Setting the mean nearest-neighbour distance of Cs2AgBiBr6 (Fm-3m) by adjusting the pressure

Problem: find the pressure for which the mean nearest-neighbour distance of Cs2AgBiBr6 (Fm-3m) is 2.9040 Å, within 0.0070 Å. Method: calculations with PBEsol, carried out in VASP 6.6.1. The available settings are 0, 1.5, 3 and 4.5 GPa, and no other values can be run.

The search begins with a run at 4.5 GPa, which gives 2.8700 Å. It is known that pressure usually brings the atoms closer together. Since the value so far is too low, this points the search toward 3 GPa, and that setting gives 2.9042 Å. That result is close enough to 2.9040 Å, and the search stops after two runs. For exactly 2.9040 Å, interpolation between the runs gives a setting of about 3.01 GPa.